This section determines the biaxial strain in the (0001) plane at which CaIn2 (P6_3/mmc) has a strain normal to the plane of -0.583 %, to within 0.100 %, using r2SCAN calculations in VASP 6.6.1. Only a fixed set of settings could be run, namely -2.4, -1.2, +1.2 and +2.4 %.

At -2.4 %, the first calculation yielded 1.215 %. It is known that a crystal that is stretched in a plane usually gets thinner across it. Because the current value was too high, this pointed to -1.2 % as the next setting, and the run there gave 0.580 %. The last two runs, joined by a straight line, point to about +1.0 %. I therefore calculated at +1.2 % and obtained -0.535 %. This falls within the tolerance, and the search was complete.

The complete sequence of runs is given below.

| strain (%) | normal strain (%) |
|---|---|
| -2.4 | 1.215 |
| -1.2 | 0.580 |
| 1.2 | -0.535 |